**Cs2LiYCl6 (Fm-3m): mean nearest-neighbour distance as a function of strain along [110] under uniaxial stress**

The question is at which strain along [110] under uniaxial stress the mean nearest-neighbour distance of Cs2LiYCl6 (Fm-3m) reaches 2.8199 Å, within 0.0005 Å. Calculations with optB88-vdW in CP2K 2026.2 answer it. Only the settings -1, 0, +1 and +2 % are available for runs.

A first calculation at +2 % yields 2.8214 Å. The result up to now is too high. The relevant fact is that stretching a crystal usually moves its atoms apart. This points toward +1 %. At +1 % the value is 2.8197 Å. The result matches the target of 2.8199 Å within the tolerance. The search stops after two runs.